For AlGa2As3 (Imm2), the thickness of a film with (100) faces was sought at which the ionisation energy equalled 5.780 eV to within 0.020 eV. The runs used HSE06@PBE in GPAW. Structural relaxation had been done earlier with PBE, and those structures were used as input. Only the settings 4.1, 6.1, 8.1 and 10.2 Å were available for the runs.

Starting at 10.2 Å, the calculated value was 5.439 eV. A value that was too low came from the first run, which had used the setting at the end of the range. The search therefore continued with 6.1 Å on the only side left, and this run gave 5.518 eV.

The last step had gone the right way but not far enough, so the next run was made at 4.1 Å, further on. It gave 5.783 eV. The result lay close enough to the target of 5.780 eV, so the search stopped here.

The complete set of runs, in the order they were submitted, is given in the table that follows.

```
thickness (Å)  ionisation energy (eV)
10.2                            5.439
6.1                             5.518
4.1                             5.783
```